A target density of states near the Fermi level among crystals that contain iron

Among 8 crystals that contain iron, we looked for one with a density of states near the Fermi level of 1.30 states/eV per atom, allowing 0.02 states/eV per atom, and evaluated the candidates one by one with LDA in Elk. We took structures that had already been relaxed with rev-vdW-DF2. For each candidate the mean atomic mass was known beforehand, as the table shows.

```
candidate	structure	mean atomic mass (u)
FeI2	CdI2 type	103.2
FeBr2	CdI2 type	71.9
FeNiSe2	P-4m2	68.1
MnFeSe2	P-4m2	67.2
ZnFeSe2	P-4m2	69.8
FeCl2	CdI2 type	42.2
FeCl2	R-3m	42.2
FeSe	rock salt	67.4
```

Earlier results for crystals that contain iron show that those with a higher mean atomic mass mostly have a higher density of states near the Fermi level, which guides the choice among these candidates.

We started with ZnFeSe2, which gives 1.01 states/eV per atom.

Since the result is too low, we chose FeBr2, whose mean atomic mass is higher at 71.9 u, and obtained 1.03 states/eV per atom.

This is too low, so we turned to a crystal with a higher mean atomic mass: FeI2, whose mean atomic mass is 103.2 u, gives 1.29 states/eV per atom.

That is close enough to the target, 1.30 states/eV per atom, and the search ends with this crystal after three runs.